Finding the strain along [0001] under uniaxial stress that gives InCuO2 (P6_3/mmc) a chosen mean nearest-neighbour distance

The question is which strain along [0001] under uniaxial stress gives InCuO2 (P6_3/mmc) a mean nearest-neighbour distance of 1.9206 Å, with a tolerance of 0.0010 Å. Runs with PET-OMAD-S in UPET 0.3.1 settle it. Our calculations admit no settings other than 0, +1, +2 and +3 %.

The search opens with a run at 0 %. It yields 1.9120 Å. So far the value is too low. Given that stretching a crystal usually moves its atoms apart, the search turns to +2 %, where the calculation yields 1.9284 Å.

From a linear estimate through the last two points, the target lies at about +1.0 %. At +1 %, the closest available setting, the calculation gives 1.9201 Å. Here the result reaches the target of 1.9206 Å within the tolerance, and the search ends.